The search looked for a mean nearest-neighbour distance of 2.9343 Å, within 0.0200 Å, among 14 crystals that contain selenium. Each candidate was calculated in turn in VASP 6.6.1 at the r2SCAN+D3(BJ) level.

Each candidate's mean atomic mass had been known before the search and is given here.

```
candidate         structure  mean atomic mass (u)
Cu2SeBr2               Pmmm                  73.2
Bi3Sb3Te3Se4S2           P1                 117.0
CdSe            zinc blende                  95.7
In4SeS3               P-3m1                  79.3
Ga7InSe7S              P3m1                  74.2
GaSb3Te2SeS3             Cm                  86.5
TiPtSe3S               P3m1                  85.3
PtTeSe               P6_3mc                 133.9
Sn3Se4S2               P3m1                  81.8
NaNbSe2O7              Cmcm                  35.1
BiSe                  P-3m1                 144.0
W3MoTe2Se6               Pm                 114.7
Bi4Te3Se3               R3m                 145.6
W4TeSe4S3                Cm                 106.3
```

In earlier results for crystals that contain selenium, those with a higher mean atomic mass tended to have a larger mean nearest-neighbour distance. Candidates were chosen with this in mind.

TiPtSe3S was calculated first. Its mean nearest-neighbour distance was 2.4899 Å. The result was too low, so a crystal with a higher mean atomic mass was taken next: PtTeSe, whose mean atomic mass is 133.9 u. It gave 2.6332 Å. Too low. The search moved to a higher mean atomic mass and chose Bi4Te3Se3, at 145.6 u, which gave 3.0121 Å. From the last two results, a straight line gave a mean atomic mass of about 143.2 u for the target. BiSe, at 144.0 u, was the nearest remaining crystal and gave 2.9234 Å. This crystal matched the target of 2.9343 Å, and the search was ended after four runs.